We search 13 crystals that contain gallium for a formation energy of -0.434 eV/atom, within 0.040 eV/atom, calculating one candidate after another with PET-MAD-S 1.6 as implemented in UPET 0.3.1. Below we list the mean atomic mass, which is already available for all candidates.

```
candidate    structure  mean atomic mass (u)
AlGa3P4          P-43m                 45.01
Y3ScGa2N6           Cm                 44.60
Y2GaBP4             Pm                 47.78
GaIn2BiP2         P3m1                 95.05
Ga2In3As5         Imm2                 85.85
Ga10SbAs2P7         Pm                 59.28
Al3Ga2Sb4As        R3m                 78.24
Y3ScGaInN6          Cm                 48.35
AlGa4InN6         P3m1                 42.06
Al2Ga3InN6        P31m                 38.50
GaCuTe2            R3m                 97.12
Ga2InBi3          P3m1                146.87
Ga2In2As3F3         R3                 65.08
```

Among crystals that contain gallium, earlier results indicate that the mean atomic mass and the formation energy tend to rise together. This is used to guide the choice.

Starting with Ga2InBi3, the calculation gives -0.036 eV/atom.

That is too high, so we turn to a crystal with a lower mean atomic mass: GaCuTe2, whose mean atomic mass is 97.12 u. It gives -0.304 eV/atom.

A straight line through the last two results puts the target at a mean atomic mass of about 72.99 u. Of the remaining candidates, Al3Ga2Sb4As (78.24 u) comes closest, and it gives -0.297 eV/atom.

Against the rule of thumb, the result for Al3Ga2Sb4As moved away from the target, so the mean atomic mass is clearly not all that counts. The search continues. Since the result is above the target, the next candidate should have a lower mean atomic mass. We pick Ga10SbAs2P7 (59.28 u), which gives -0.447 eV/atom.

This crystal fits the target of -0.434 eV/atom, which ends the search.